Here the task is to find which pressure gives MoSi2 (I4/mmm) a density of 6.23 g/cm³, within 0.01 g/cm³, and PBE calculations in the unnamed code do the work. We're limited here, because the only settings available for a run are -2, -1, 0, 0.9, 2.1, 4.5, 9, 15, 22.5 and 30 GPa.

Our opening run at 0 GPa yields 6.20 g/cm³. What we have so far is too low. Physics helps here: pressure raises the density. Following that, the next setting is 0.9 GPa, and it gives 6.23 g/cm³. That is within the tolerance of the target, so the search stops here.